# Searching among crystals of three elements for a wanted minimum direct gap

Here we search 10 crystals of three elements for one with a minimum direct gap of 2.5 eV, with a tolerance of 0.1 eV. Each step is a PBE0 calculation in VASP for a single candidate. The structures used here were relaxed beforehand with HSE06, another method.

For every candidate, the mean atomic mass is already known. The table lists it.

```
candidate        mean atomic mass (u)
Zn2SnO4 (Cmmm)                  44.78
Zn2SiO4 (Cmmm)                  31.83
InAgSe2 (I-42d)                 95.16
ZnSnO3 (R3c)                    46.42
Ca2MgO3 (P-3m1)                 25.41
NaAsSe2 (R3m)                   63.96
SiPbO4 (I-4)                    49.88
LiAsSe2 (R3m)                   59.95
GaCuSe2 (I-42d)                 72.80
SrSnO3 (I4/mcm)                 50.87
```

A useful pattern from earlier results: among crystals of three elements, a higher mean atomic mass mostly comes with a smaller minimum direct gap. We will use this as a guide.

First up is GaCuSe2, for which we obtain 2.0 eV.

We are below the target, so we go to NaAsSe2, whose mean atomic mass of 63.96 u is lower. This gives 2.5 eV.

This crystal matches the target closely enough, and the search is complete.